## Matching a wanted mean nearest-neighbour distance within crystals that contain rhodium: a computational search

Using VASP 6.6.1 with r2SCAN-L, we calculate the mean nearest-neighbour distance of 14 crystals that contain rhodium, one at a time, until one reaches 2.7798 Å within 0.0100 Å. The table below gives the known mean atomic mass of every candidate.

| candidate | mean atomic mass (u) |
|---|---|
| Rh7Sn (Fm-3m) | 104.9 |
| Al3RhIr2 (P4/mmm) | 94.7 |
| MnCoRhGe (F-43m) | 72.4 |
| Pt3Rh (Cmmm) | 172.0 |
| Cr3Rh (Pm-3n) | 64.7 |
| AuRh3 (Cmmm) | 126.4 |
| Al3RhRu2 (P4/mmm) | 64.3 |
| Al3Cu2Rh (P4/mmm) | 51.8 |
| Ta3Rh (Pm-3n) | 161.4 |
| Pt3Rh (Cu3Au type) | 172.0 |
| NbRh3 (Cu3Au type) | 100.4 |
| Al3Ni2Rh (P4/mmm) | 50.2 |
| TiRh (P4/mmm) | 75.4 |
| V7Rh (Im-3m) | 57.4 |

In earlier results for crystals that contain rhodium, candidates with a higher mean atomic mass were mostly those with a larger mean nearest-neighbour distance. This informs which one we try next.

The first result, for Al3RhIr2, is 2.5928 Å. The result is below the target. Next is Ta3Rh, with a higher mean atomic mass of 161.4 u, giving 2.6553 Å. Since the value falls short, we try Pt3Rh (Cmmm), whose mean atomic mass is higher at 172.0 u. It gives 2.7854 Å. The search ends here, since this crystal is the one that matches 2.7798 Å.